**Screening crystals of space group C2/m that contain nitrogen by formation energy**

To find which of 12 crystals of space group C2/m that contain nitrogen reaches a formation energy of −0.2896 eV/atom (within 0.0600 eV/atom), I calculated candidates one after the other using PET-OMAD-S in UPET 0.3.1.

I have listed the mean nearest-neighbour distance for every candidate below, as known from earlier calculations.

<table>
<tr><th>candidate</th><th>mean nearest-neighbour distance (Å)</th></tr>
<tr><td>Sc5AlN6</td><td>2.18</td></tr>
<tr><td>Ta2CN</td><td>2.18</td></tr>
<tr><td>Nb2CN</td><td>2.19</td></tr>
<tr><td>TiMo3N4</td><td>2.13</td></tr>
<tr><td>Mg2HgC3N6</td><td>1.49</td></tr>
<tr><td>Hf3Nb2N5</td><td>2.19</td></tr>
<tr><td>Nb6CN5</td><td>2.14</td></tr>
<tr><td>AlIn2N3</td><td>2.14</td></tr>
<tr><td>LaSc6AlN8</td><td>2.14</td></tr>
<tr><td>Y9Sc2InN12</td><td>2.36</td></tr>
<tr><td>Sc5GaN6</td><td>2.20</td></tr>
<tr><td>Hf3Ti2TaN6</td><td>2.18</td></tr>
</table>

Earlier results for crystals of space group C2/m that contain nitrogen show that those with a larger mean nearest-neighbour distance mostly have a lower formation energy, so I used that to guide the choice.

The first candidate was Sc5AlN6, and its formation energy came out as −1.9278 eV/atom. To bring the value up, I chose TiMo3N4, with a smaller mean nearest-neighbour distance of 2.13 Å, and it gave −0.9109 eV/atom. That is too low, so the next candidate needed a smaller mean nearest-neighbour distance: Mg2HgC3N6, with 1.49 Å. It gave −0.3162 eV/atom. Since this is within the tolerance, this crystal is the answer, found after three runs.